Tuning the Fermi velocity of HfMoCN (P3m1) by biaxial strain in the (0001) plane

The Fermi velocity of HfMoCN (P3m1) should come to 3.982 ×10⁵ m/s, within 0.009 ×10⁵ m/s. The biaxial strain in the (0001) plane that achieves this is sought with PBE in Quantum ESPRESSO. Geometries were taken from PBEsol relaxations done before these calculations. Runs are possible only at -1.5, 0, +1.5 and +3 %.

Run one: 0 %, giving 3.927 ×10⁵ m/s.

Too low so far. With a single point the direction is unknown, so -1.5 % is tried next, giving 3.979 ×10⁵ m/s. This lies within the tolerance. Done in two runs.